# Biaxial strain in the (001) plane as a control parameter for the density of ScTaO4 (Cmmm)

At which biaxial strain in the (001) plane does the density of ScTaO4 (Cmmm) reach 6.637 g/cm³, within 0.020 g/cm³? This section answers the question with MACE-MPA-0+D3(BJ) calculations in MACE. Calculations are available only at -1.6, -0.8, 0, +0.8 and +1.6 %.

The first run, at 0 %, gives 6.702 g/cm³. So far the value is too high. It is known that stretching a crystal usually lowers its density. The next run accordingly used +0.8 % and obtained 6.626 g/cm³.

This meets the target 6.637 g/cm³ within the tolerance, and no further run is needed. An interpolation between the calculated points puts exactly 6.637 g/cm³ at about +0.684 %.